The question addressed is which pressure brings the volume per atom of MgSnO2 (P4mm) to 14.77 Å³, within 0.10 Å³. Answers are obtained from PBE+D3(BJ) calculations carried out in VASP 6.6.1. Calculations are available only at the following settings: 0, 2, 4 and 6 GPa.

A first calculation is made at 0 GPa and returns 16.96 Å³.
So far the value is too high. It is known that pressure lowers the volume per atom. The search therefore moves to 4 GPa, and the result is 15.33 Å³.
A straight line through the last two results reaches the target at about 5.4 GPa. The nearest available setting, 6 GPa, gives 14.78 Å³.
The target of 14.77 Å³ is thereby met within the tolerance, and the search stops here.

The complete set of runs, arranged in the order in which they were made, is given in the table below.

```json
[
  {"pressure (GPa)": 0, "volume per atom (Å³)": 16.96},
  {"pressure (GPa)": 4, "volume per atom (Å³)": 15.33},
  {"pressure (GPa)": 6, "volume per atom (Å³)": 14.78}
]
```